For Pd (fcc), the bulk modulus should be 177 GPa, within 1 GPa. Which share of Pd replaced by Au gives this? EAM calculations in LAMMPS 22 Jul 2025 are used to find out. The available settings are 0, 25, 50, 75 and 100 %, and no others.

The first run is at 25 %. It gives 182 GPa. The value is above the target. The direction is not yet known. A second run at 0 % gives 195 GPa. This moved away from the target. So we go to the other side, to 75 %. The result is 174 GPa. The results at 25 % and 75 % bracket the target. The next run is at 50 %, which lies in between. It gives 177 GPa. The result is close enough to 177 GPa. The search ends after four runs.